### Search over biaxial strain in the (001) plane for a target strain normal to the plane in CuSe (Cmcm)

For CuSe (Cmcm), the goal is a strain normal to the plane of -0.78 % within 0.08 %, and the biaxial strain in the (001) plane that gives it is sought through PET-OMAD-S calculations in UPET. Runs are possible at -1.6, -0.8, +0.8 and +1.6 % only, so the answer has to be one of these settings.

With the setting at -1.6 %, the first result is 0.87 %. With the value too high, the choice of the next setting follows from the fact that a crystal that is stretched in a plane usually gets thinner across it. It is -0.8 %, with a result of 0.42 %. According to a straight line through the two latest runs, the target should be met near +1.33 %. The nearest setting, +1.6 %, gives -0.81 %. This is within the tolerance, and the search ends after three runs.